**Locating a crystal with a set minimum direct gap among crystals that contain silicon**

The minimum direct gap of 12 crystals that contain silicon is calculated one candidate at a time, with PW91 in Quantum ESPRESSO, until one reaches 3.53 eV within 0.10 eV. Geometries come from a prior relaxation with PBEsol.

For all candidates the mean atomic mass is known and listed below.

| candidate | structure | mean atomic mass (u) |
|---|---|---|
| Si4Ge | R-3m | 37 |
| Si3Ge2 | C2/m | 46 |
| Ti2Pt2SiGe | R3m | 98 |
| HfSi5N8 | I-4 | 31 |
| HfSiC2 | P3m1 | 58 |
| Si3N4 | I-43d | 20 |
| TiSiC2 | P3m1 | 25 |
| SiGe | zinc blende | 50 |
| SiGe5 | P3m1 | 65 |
| SiC | R3m | 20 |
| ZrSi2SnO8 | Immm | 33 |
| SiC | P6_3mc | 20 |

For crystals that contain silicon, earlier results link a higher mean atomic mass to a smaller minimum direct gap in most cases. The choice follows this rule.

For HfSiC2, the first candidate, the minimum direct gap is 1.22 eV.

The value falls short of the target, so the next candidate has a lower mean atomic mass. Si3N4, at 20 u, gives 4.28 eV.

Drawing a straight line through the two most recent results points to a mean atomic mass of roughly 29 u. Among the candidates left, HfSi5N8 lies closest, at 31 u, and its calculation returned 3.52 eV.

This is within the tolerance, and the search stops at this crystal after three runs.